This memo tracks a search through 11 films with (11-20) faces for an ionisation energy of 6.00 eV, within 0.07 eV. Each candidate is run separately with rev-vdW-DF2 in CP2K. Before these calculations, the structures were relaxed with a different method, PBEsol. The band gap for each candidate is already known from earlier calculations:

```
candidate,crystal structure,film,band gap (eV)
Al3InSb3As(11-20),R3m,4.3 Å,0.9
Al2GaAs2P(11-20),P3m1,7.9 Å,1.2
NaTaO3(11-20),R3c,5.5 Å,3.9
Al2SbAs(11-20),P3m1,8.4 Å,1.3
CdHgTeSe(11-20),R3m,8.9 Å,0.8
CaScTlN2(11-20),R3m,5.1 Å,1.1
Ga3AlN4(11-20),P3m1,6.3 Å,2.0
Pb3SeS2(11-20),P-3m1,8.4 Å,1.2
Zn3CdHgS5(11-20),R3m,7.8 Å,1.7
Zn3Hg2S5(11-20),R3m,5.9 Å,1.8
Al2AsP(11-20),R3m,7.9 Å,1.3
```

Within films with (11-20) faces, the ionisation energy is mostly higher when the band gap is larger, based on earlier results. We lean on that here.

First up is Al2SbAs(11-20), with an ionisation energy of 5.15 eV. Since the value is too low, we try Ga3AlN4(11-20), which has a larger band gap of 2.0 eV. Result: 6.11 eV. A straight line through the last two results puts the target at a band gap of about 1.9 eV. Of the crystals left, Zn3Hg2S5(11-20) comes nearest, at 1.8 eV, and it gives 6.11 eV. Above target, so on to Zn3CdHgS5(11-20), where the band gap is smaller (1.7 eV). It gives 5.95 eV. So this is the one, and the search ends here.